### Matching a target density within crystals of two elements

The aim is to find, among 12 crystals of two elements, a crystal whose density is within 0.400 g/cm³ of 8.955 g/cm³. Each candidate is calculated in turn with r2SCAN in the unnamed code. Known values of mean atomic mass for the candidates are given below.

| candidate | structure | mean atomic mass (u) |
|---|---|---|
| ZnSe | wurtzite | 72.18 |
| GeO2 | rutile | 34.88 |
| W3Mo | Fm-3m | 161.87 |
| InAu2 | I4/mmm | 169.59 |
| Si3Sn | R3m | 50.74 |
| Al2O3 | R-3c | 20.39 |
| Pd2Mo | Immm | 102.93 |
| Mg2Ge | antifluorite | 40.41 |
| GaIn | Cmmm | 92.27 |
| LuS | rock salt | 103.52 |
| ZnTe | wurtzite | 96.49 |
| GaSb | zinc blende | 95.74 |

The choice uses the trend found earlier for crystals of two elements: a higher mean atomic mass mostly comes with a higher density.

First, ZnSe is calculated, giving 5.267 g/cm³. The value falls short of the target, so LuS, with a higher mean atomic mass of 103.52 u, comes next and gives 8.928 g/cm³. It is thus the crystal sought, identified after two runs.